## A target Drude plasma energy among crystals of two elements

Among 12 crystals of two elements, the aim is to find one with a Drude plasma energy of 6.19 eV, within 0.10 eV. The Drude plasma energy is calculated with AM05 in VASP, one candidate at a time.

For each candidate, earlier calculations provide the Fermi velocity. They are summarised below.

```
candidate          mean Fermi velocity (×10⁵ m/s)
YS (rock salt)                               8.92
NiCu (P4/mmm)                                2.84
TaMo2 (CdI2 type)                            7.37
CoGe (CsCl type)                             2.93
ScRu (CsCl type)                             5.26
YAu (CsCl type)                              5.99
AlRh (CsCl type)                             5.74
YZn (CsCl type)                              2.90
NbRh (P4/mmm)                                6.17
VB2 (P6/mmm)                                 5.03
AlNi (P4/mmm)                                7.12
AgAu (P4/mmm)                               12.02
```

Earlier results for crystals of two elements show that a higher Fermi velocity mostly goes with a higher Drude plasma energy. This trend guides the choice of candidates.

The search starts with NiCu, which gives 5.84 eV.

The result is below the target. Moving to a higher Fermi velocity leads to CoGe, whose Fermi velocity is 2.93 ×10⁵ m/s. The calculation gives 5.95 eV.

The value falls short of the target, so the search moves to a higher Fermi velocity. The next candidate, ScRu, has 5.26 ×10⁵ m/s. It yields 7.54 eV.

Too high a value calls for a lower Fermi velocity. The candidate VB2, with 5.03 ×10⁵ m/s, is calculated next and gives 6.18 eV.

It meets the target of 6.19 eV within the tolerance. The search ends after four runs.